# A search among crystals that contain oxygen for a given band gap

Calculations with PBE+D3 in SIESTA 5.4.2 are made one candidate at a time to find which of 12 crystals that contain oxygen has a band gap of 4.943 eV, within 0.070 eV. The candidates and their known mean atomic mass are as follows.

| candidate | structure | mean atomic mass (u) |
|---|---|---|
| AlInO3 | P6_3/mmc | 38.0 |
| Si2SnS3O3 | P1 | 35.5 |
| Bi2IBrO2 | P4mm | 109.5 |
| ZnSnO3 | Pnma | 46.4 |
| CdO | zinc blende | 64.2 |
| CaCO3 | R-3c | 20.0 |
| SrSnO3 | Pnma | 50.9 |
| Ag3PO3 | R3c | 57.5 |
| MgZn2CdO4 | Cm | 41.4 |
| CsNaH2O2 | Pm | 31.7 |
| Si2As2O | Cmc2_1 | 44.4 |
| Mg2SnO4 | Imma | 33.0 |

In earlier results for crystals that contain oxygen, the band gap is mostly smaller when the mean atomic mass is higher. This relation is used to select the next candidate. First, Mg2SnO4 is calculated. Its band gap is 2.287 eV. Too low. Moving to a lower mean atomic mass, the next candidate is CaCO3 (20.0 u), with a result of 4.992 eV. This lies inside the tolerance, which identifies this crystal as the one sought.